Among 12 crystals of two elements, we want one with a maximum zone-centre phonon frequency without LO shift of 356.49 cm⁻¹, accepting a deviation of up to 10.00 cm⁻¹. The candidates are run one by one with r2SCAN+rVV10 in VASP 6.6.1. We start from the bulk modulus of each candidate, which earlier calculations provide:

\begin{tabular}{lrr}
\hline
candidate & structure & bulk modulus (GPa) \\
\hline
BN & P-6m2 & 148.7 \\
ZrSe2 & CdI2 type & 34.0 \\
SiGe & zinc blende & 88.0 \\
TaC & rock salt & 344.1 \\
WSe2 & P6\_3/mmc & 51.8 \\
GaSb & zinc blende & 54.1 \\
InAs & wurtzite & 59.7 \\
SnSe & Pnma & 29.9 \\
TiN & rock salt & 301.4 \\
AlNi & CsCl type & 178.3 \\
CdSe & rock salt & 74.3 \\
AlCo & CsCl type & 202.9 \\
\hline
\end{tabular}

Within crystals of two elements, earlier results link a higher bulk modulus to a higher maximum zone-centre phonon frequency without LO shift in most cases. This relation shapes the choice of candidates.

1. The first candidate is AlNi, and its maximum zone-centre phonon frequency without LO shift comes out as 314.49 cm⁻¹.
2. The result is below the target, which points to a crystal with a higher bulk modulus. Next is AlCo (202.9 GPa), giving 354.57 cm⁻¹.

We stop with AlCo, whose result of 354.57 cm⁻¹ is close enough to 356.49 cm⁻¹. It took two runs.